Selecting from crystals of space group P-3m1 by band gap

The target is a band gap of 0.404 eV, within 0.080 eV. The candidates are 9 crystals of space group P-3m1. Each run uses SG4 in VASP 6.6.1 on one candidate. The volume per atom of each candidate is known from earlier calculations. The table lists these values.

| candidate | volume per atom (Å³) |
|---|---|
| Ba2MgO3 | 16.532 |
| PtSn3Te8 | 27.996 |
| SrZn2As2 | 21.819 |
| SrZn2N2 | 13.240 |
| MgCdTe2 | 26.421 |
| ZnSnTe2 | 26.230 |
| Ca2MgO3 | 12.183 |
| MgZn2O3 | 9.611 |
| Pt3SnTe8 | 25.088 |

Among crystals of space group P-3m1, a larger volume per atom mostly goes with a smaller band gap. The search uses this to pick candidates. The first candidate is Ba2MgO3. Its band gap comes out as 2.005 eV. The value is above the target. The next candidate should have a larger volume per atom. Pt3SnTe8 has 25.088 Å³, and it gives 0.000 eV. By a straight line through the last two points, the target lies near a volume per atom of 23.364 Å³. Of the candidates left, SrZn2As2 is closest, with 21.819 Å³. It yields 0.350 eV. The target of 0.404 eV is reached within the tolerance. This crystal is the answer, found after three runs.